# Finding the biaxial strain in the (0001) plane at which Si3Ge3N8 (P-6) reaches a target minimum direct gap

The aim of this numerical experiment is to find the biaxial strain in the (0001) plane at which the minimum direct gap of Si3Ge3N8 (P-6) reaches 2.595 eV, within 0.040 eV, using PBEsol calculations in the unnamed plane-wave code. Runs are available at -1.2, 0, +1.2 and +2.4 % and at no other setting.

Starting at +1.2 %, we obtain 2.893 eV. Since the value is too high and a single point cannot indicate which way to proceed, a second run at +2.4 % follows. It gives 2.575 eV. The result therefore agrees with the target of 2.595 eV within the tolerance, and no further runs are needed. Interpolation between the results places the exact value of 2.595 eV at about +2.32 %.